At which pressure does TeO3 (R-3c) reach a lattice parameter c of 13.4020 Å, to within 0.0100 Å? This is settled by PBE+D3(BJ) calculations run in CP2K. Only 0, 5, 10 and 15 GPa are available as settings for the runs.

The search starts at 0 GPa, which gives 13.5461 Å. Current result is too high, and pressure usually shortens the lattice parameters. That points to 10 GPa, which comes out at 13.4004 Å. Close enough to 13.4020 Å. Done after two runs.